The question addressed was at what biaxial strain in the (11-20) plane the density of Al2NiCu5 (R-3m) would be 7.813 g/cm³, with a tolerance of 0.020 g/cm³. It was answered by a series of WC calculations in SIESTA 5.4.2. No settings other than -3, -2, -1 and 0 % could be used for the runs.

At 0 %, the initial calculation yielded 7.512 g/cm³. The current value was too low, and because stretching a crystal usually lowers its density, the search turned to the side this implied. At -2 % the result was 7.715 g/cm³. A linear estimate put the target at approximately -3.0 %. The closest setting that could be used was -3 %, where the result was 7.822 g/cm³. The value was within the tolerance, so the search concluded after three runs.

The table below lists each of these runs in the order in which it was performed.

```
strain (%)  density (g/cm³)
0                     7.512
-2                    7.715
-3                    7.822
```